### Finding a crystal with a chosen maximum atomic spin moment among films with (110) faces that contain nickel

Which of 8 films with (110) faces that contain nickel has a maximum atomic spin moment of 3.87 μB, within 0.05 μB? To find out, I calculated the maximum atomic spin moment for one candidate at a time. I used AM05 in SIESTA. The structures used here come from an earlier relaxation with PBEsol. We begin with known values. The following table gives the density of states near the Fermi level of each candidate from earlier calculations.

```
candidate,crystal structure,film,DOS within 0.2 eV of the Fermi level (states/eV per atom)
FeCo2Ni3(110),P4mm,6.9 Å,1.3
MnCo2Ni2Pt2W(110),–,"8 Å, W at the surface",1.2
MnCoNiPt(110),–,"8 Å, Mn at the surface",1.2
FeNi(110),P4/mmm,3.5 Å,1.0
MnCo2Ni2CuPt2(110),–,"8 Å, Cu at the surface",1.2
MnFeCo2Ni2Pt2(110),–,"8 Å, Fe at the surface",1.1
MnInNi2(110),Heusler,8.4 Å,0.7
Co2Ni(110),I4/mmm,8.6 Å,1.3
```

We use a trend to guide the search. For films with (110) faces that contain nickel, earlier results link a higher density of states near the Fermi level to a smaller maximum atomic spin moment in most cases.

I started with MnCoNiPt(110). The calculation gives 3.72 μB.

The last result is below the target. So I looked for a lower density of states near the Fermi level. MnFeCo2Ni2Pt2(110) has a density of states near the Fermi level of 1.1 states/eV per atom and gives 3.05 μB.

Against the rule of thumb, MnFeCo2Ni2Pt2(110) moved the result away from the target. This shows that the density of states near the Fermi level is not all that counts. The search is not finished yet. Since the value is too low, the search moves to a lower density of states near the Fermi level. The next candidate is MnInNi2(110), with 0.7 states/eV per atom. It gives 3.90 μB.

This crystal meets the target. No further candidates need to be checked.